Using PBE+D3 in VASP 6.6.1, we will calculate the volume per atom of 11 crystals of three elements one by one until we find one at 18.00 Å³, allowing a deviation of 0.30 Å³. As a starting point, the known mean atomic mass of every candidate is listed in the table below.

<table>
<tr><th>candidate</th><th>structure</th><th>mean atomic mass (u)</th></tr>
<tr><td>RbCdF3</td><td>cubic perovskite</td><td>51.0</td></tr>
<tr><td>BiClO</td><td>P4/nmm</td><td>86.8</td></tr>
<tr><td>Ti3AlC</td><td>Pm-3m</td><td>36.5</td></tr>
<tr><td>MgAl2C2</td><td>P-3m1</td><td>20.5</td></tr>
<tr><td>NaCrO2</td><td>R-3m</td><td>26.7</td></tr>
<tr><td>YNi2P2</td><td>I4/mmm</td><td>53.6</td></tr>
<tr><td>BaTiO3</td><td>P4mm</td><td>46.6</td></tr>
<tr><td>CePt3B</td><td>P4mm</td><td>147.2</td></tr>
<tr><td>LaIrSi3</td><td>I4mm</td><td>83.1</td></tr>
<tr><td>CaMn2P2</td><td>P-3m1</td><td>42.4</td></tr>
<tr><td>BPO4</td><td>I-4</td><td>17.6</td></tr>
</table>

Among crystals of three elements, those with a higher mean atomic mass have mostly shown a larger volume per atom in earlier results. That rule guides the choice here. To start, we calculate MgAl2C2 and obtain 11.29 Å³. That falls short, so the next candidate is BiClO, with a higher mean atomic mass of 86.8 u. Its result is 19.12 Å³. From the last two results, a linear estimate points to a mean atomic mass of roughly 77.3 u. We try LaIrSi3, whose mean atomic mass of 83.1 u is nearest, and obtain 17.77 Å³. That value is close enough to the target of 18.00 Å³, and this crystal is the one the search was after. It took three runs.